Among 8 films that contain manganese, we seek one with a maximum atomic spin moment of 2.3 μB, allowing a deviation of 0.1 μB. Each candidate is calculated separately with LDA, using the unnamed code. Values of the density of states near the Fermi level for all candidates, taken from earlier calculations, appear in the following table.

```
candidate        crystal structure                    film  DOS within 0.2 eV of the Fermi level (states/eV per atom)
MnZnS2(110)                      –  7 Å, Mn at the surface                                                       0.40
MnZn3Sn2S6(110)                  –  7 Å, Sn at the surface                                                       0.23
NbMnGe(10-10)                P-62m                  11.0 Å                                                       0.89
CaMn2AsP(11-20)               P3m1                   7.5 Å                                                       0.57
MnNiS2(10-10)                 R-3m                   4.8 Å                                                       0.72
Mg2MnZn3S6(110)                  –  7 Å, Mg at the surface                                                       0.17
Ba2MnZn3S6(110)                  –  7 Å, Ba at the surface                                                       0.24
MnRhP4(110)                   P2/m                   9.7 Å                                                       0.53
```

Among films that contain manganese, earlier results indicate that a higher density of states near the Fermi level mostly goes with a smaller maximum atomic spin moment, so the search was steered by the density of states near the Fermi level of each candidate. A first calculation, for MnNiS2(10-10), returns 2.9 μB. To bring the value down, the search turns to NbMnGe(10-10), which has a higher density of states near the Fermi level of 0.89 states/eV per atom. Its result is 2.3 μB. This crystal is therefore the one the search was looking for, found after two runs.